Using WC in GPAW, runs at several settings of biaxial strain in the (010) plane are made until the minimum direct gap of SnPb2Te2Se (Imm2) lies within 0.01 eV of 0.17 eV. All structures come from an earlier relaxation with r2SCAN, a different method. Results can be obtained for -0.8, 0, +0.8 and +1.6 %, and for no other settings.

Starting at 0 %, the result is 0.23 eV.

One run cannot tell which way lowers the value, so the next is at -0.8 %. It gives 0.17 eV.

Here the result meets the target of 0.17 eV within the tolerance, and the search is finished.